## A search among crystals of three elements for a specified bulk modulus

The aim is to find, among 11 crystals of three elements, a crystal whose bulk modulus is 291 GPa to within 10 GPa. Candidates are calculated one after another using PET-OMAD-S in UPET 0.3.1.

The table below lists the volume per atom of each candidate, taken from previous calculations.

```
candidate  structure  volume per atom (Å³)
Ge4SeS3         R-3m                 19.62
TaNb5N6           Cm                 10.45
Mo4SiGe7          Pm                 15.24
Al2SbP         P-4m2                 24.43
In4As3P          R3m                 27.52
HfMo3N4        P-3m1                 10.21
Zn3TeS2        I-4m2                 21.95
Pb2SeS          Imma                 27.08
Ta5NbRu6        C2/m                 15.49
TaVRe           Imma                 15.34
Al2NiRh       P4/mmm                 12.54
```

In earlier results for crystals of three elements, the volume per atom and the bulk modulus mostly move in opposite directions, so that a larger volume per atom tends to accompany a lower bulk modulus. This informs the choice of candidate.

Calculation begins with Zn3TeS2, which gives 65 GPa. Being too low, the last result points to a smaller volume per atom. HfMo3N4, with 10.21 Å³, is calculated next and gives 319 GPa. A linear estimate places the target at a volume per atom of about 11.50 Å³. The closest remaining choice, Al2NiRh with 12.54 Å³, returns 173 GPa. On a linear estimate from the last two results, a volume per atom of roughly 10.66 Å³ is required. The nearest remaining candidate is TaNb5N6, at 10.45 Å³, which yields 297 GPa. With this result inside the tolerance, the crystal is identified and the search stops.